At what biaxial strain in the (001) plane does the volume per atom of SrSe (rock salt) come to 31.26 Å³, within 0.08 Å³? This is settled by calculations with Quantum ESPRESSO 7.5 using PBEsol. Because runs can be performed only at 0, +1, +2 and +3 %, the discussion that follows is confined to these settings.

The first run, at 0 %, gives 29.72 Å³. The result so far was too low, and since stretching a crystal usually gives it more volume, the next run used +2 %, which gave 30.76 Å³. A linear estimate based on the two latest runs gives roughly +3.0 %, and the calculation at the closest available setting, +3 %, returns 31.28 Å³. Since this meets the target of 31.26 Å³ within the tolerance, the search ended here, having required three runs in all.